Which of 12 crystals that contain phosphorus has a minimum direct gap of 1.47 eV, within 0.08 eV? The search answers this by calculating one candidate at a time with G0W0@LDA in ABINIT 10.8.3. The crystal structures had been relaxed with r2SCAN before these calculations. The table below lists the known mean atomic mass of each candidate.

| candidate | mean atomic mass (u) |
|---|---|
| AlP (zinc blende) | 29 |
| B2PN (P-4m2) | 17 |
| InP (zinc blende) | 73 |
| GaInP2 (P-4m2) | 62 |
| AlIn2AsP2 (P3m1) | 66 |
| GaP (zinc blende) | 50 |
| AlP (wurtzite) | 29 |
| Ba2TlPCl2 (P-6m2) | 97 |
| CsK2P (Heusler) | 61 |
| InP (wurtzite) | 73 |
| GaBP2 (P-4m2) | 36 |
| GaAlP2 (P-4m2) | 40 |

The choice of candidates is guided by earlier results. For crystals that contain phosphorus, those with a higher mean atomic mass mostly have a smaller minimum direct gap. The first candidate is GaP. Its minimum direct gap comes out as 2.62 eV. This is above the target. The next crystal is InP (zinc blende), whose mean atomic mass of 73 u is higher. It gives 1.16 eV. A straight line through the last two results puts the target at a mean atomic mass of about 68 u. Among the remaining candidates, AlIn2AsP2 comes nearest, at 66 u. It gives 0.88 eV. The result for AlIn2AsP2 moved away from the target, against the rule of thumb. So the mean atomic mass is not all that counts. The search goes on. Since the result is below the target, we pick a crystal with a lower mean atomic mass, namely CsK2P (61 u). It gives 1.98 eV. The last two results define a straight line. It reaches the target at a mean atomic mass of about 63 u. GaInP2 is nearest among those left, at 62 u, and it gives 1.51 eV. This value is close enough to the target. No further crystal is checked.